Here 13 crystals of four elements are screened for a formation energy of -2.63 eV/atom, with a tolerance of 0.10 eV/atom, by calculating one candidate after the other with PBE in VASP.

The table below lists the mean nearest-neighbour distance for each candidate, taken from earlier calculations.

```
candidate    structure  mean nearest-neighbour distance (Å)
Pb4TeSeS2          R3m                                 3.07
CrAlCdS4          Imma                                 2.44
YTaSi2O8         I-4m2                                 1.73
Co2NiSiGe        P-6m2                                 2.36
NaLaZr2O6         Amm2                                 2.14
ZrHfPdP         P2_1/m                                 2.59
Ga2In3As2P3         Cm                                 2.51
TiPdRu2Si2       P-6m2                                 2.52
HfWMoC2            R3m                                 2.16
Na2CaIN         P4/mmm                                 2.63
LaTaSi2O8          I-4                                 1.76
GaIn4Sb3As2        R3m                                 2.73
SrLa2SnO6          R32                                 2.17
```

Earlier results for crystals of four elements show that those with a larger mean nearest-neighbour distance mostly have a higher formation energy, which helps guide the choice of the next candidate.

1. For the first candidate, CrAlCdS4, the calculated formation energy is -0.83 eV/atom.
2. Being too high, this calls for a candidate with a mean nearest-neighbour distance that is smaller. LaTaSi2O8, at 1.76 Å, gives -2.82 eV/atom.
3. The result is too low, so a crystal whose mean nearest-neighbour distance is larger comes next. That is NaLaZr2O6 (2.14 Å), which gives -3.18 eV/atom.
4. The result for NaLaZr2O6 moved away from the target, against the rule of thumb, so the mean nearest-neighbour distance is evidently not all that matters. The search continues regardless. As the result lies below the target, the search continues with Co2NiSiGe, where the mean nearest-neighbour distance is larger at 2.36 Å, and obtains -0.26 eV/atom.
5. A straight line through the last two results puts the target at a mean nearest-neighbour distance of about 2.18 Å. Of the remaining candidates, SrLa2SnO6 comes closest at 2.17 Å, and it gives -2.56 eV/atom.

This crystal fits the requirement, so no further candidates need to be checked.